Problem: which of 12 crystals that contain arsenic has a volume per atom of 13.02 Å³, to within 0.70 Å³? We calculate the volume per atom with SevenNet-0 in SevenNet, one candidate at a time. Below is the mean atomic mass of each candidate, known before the search starts.

```
candidate             mean atomic mass (u)
Al3In3Sb4As2 (Cm)                    88.52
AlGaIn2As4 (Pm)                      78.25
In6SbAs2P3 (P31m)                    87.79
B8AsP3N4 (R3m)                       19.40
SrCaPd4As4 (C2/m)                    85.31
In6BiSbAs2P2 (C2)                   102.62
LaY4As5 (R-3m)                       86.91
GaIn3As4 (Pmm2)                      89.23
Al3As2P (Imm2)                       43.63
AlGaIn2As4 (Cm)                      78.25
MnGaFeAs (P2_1)                      63.86
Al3Ga5Sb4AsN3 (P3m1)                 64.60
```

Earlier results for crystals that contain arsenic show that those with a higher mean atomic mass mostly have a larger volume per atom. We use this to decide which candidate to try next.

Starting with In6BiSbAs2P2, we find a volume per atom of 31.12 Å³. The value exceeds the target. Next is MnGaFeAs, with a lower mean atomic mass, namely 63.86 u. The calculation gives 13.32 Å³. This crystal matches the target of 13.02 Å³, and the search ends after two runs.